We look for the thickness of a hydrogen-capped film with (111) faces at which the electron affinity of Si (diamond) reaches 3.435 eV, within 0.020 eV, and answer this with HSE06 calculations in Quantum ESPRESSO 7.5. All structures have already been relaxed with PBE, and we use them as they are. We restrict the search to 6.3, 9.5, 12.6 and 15.8 Å, since the setup allows runs at these settings only.

At 6.3 Å, the first calculation yields 3.228 eV.

Because the first run starts at the end of the available range and falls short of the target, the search continues only on the remaining side. Setting 9.5 Å follows and yields 3.425 eV. This lies within the tolerance, and the search closes after two runs.